Screening crystals of space group P-31m for a target lattice parameter a

Calculations with rev-vdW-DF2 in Quantum ESPRESSO, one candidate at a time, look for a lattice parameter a of 6.581 Å within 0.050 Å among 9 crystals of space group P-31m.

Each candidate with its mean atomic mass, known beforehand:

| candidate | mean atomic mass (u) |
|---|---|
| InSiTe3 | 105.14 |
| SnCl3 | 56.27 |
| SiBiTe3 | 123.97 |
| HfCl3 | 71.21 |
| GeSn2Se6 | 87.10 |
| Zr2PtS6 | 63.32 |
| GeBiTe3 | 132.88 |
| InGeTe3 | 114.05 |
| ZrHf2S6 | 71.17 |

For crystals of space group P-31m, earlier results link a higher mean atomic mass mostly to a larger lattice parameter a. The choice of candidates follows this. InSiTe3 first. Its lattice parameter a comes out as 7.118 Å. Above the target, so a lower mean atomic mass is tried next. HfCl3, at 71.21 u, gives 6.019 Å. A straight line through the last two results gives a mean atomic mass of about 88.56 u. The nearest candidate left, GeSn2Se6 with 87.10 u, gives 6.561 Å. Close enough to 6.581 Å, so this is the crystal sought.